The aim was to find the thickness of a film with (100) faces for which LiGeBO4 (I-4) has an ionisation energy of 8.56 eV, to a tolerance of 0.01 eV. Calculations were carried out with HSE06@PBE in GPAW. The crystal structures used in these calculations had previously been relaxed with PBE. Runs are available at 4.6, 6.8, 9.1 and 11.4 Å and at no other settings.

The search started at 4.6 Å, where the value obtained was 8.31 eV. The result at the limiting setting was too low, which left a single direction open for the search. The value obtained with 6.8 Å was 8.48 eV.

The last step moved in the right direction but not far enough, so the next calculation was made further on, at 11.4 Å. It gave 8.59 eV. Since the target falls between the values obtained at 6.8 Å and 11.4 Å, we chose 9.1 Å, which lies between them, and obtained 8.56 eV. The result is within the tolerance, and no further runs were needed. In total the search took four runs.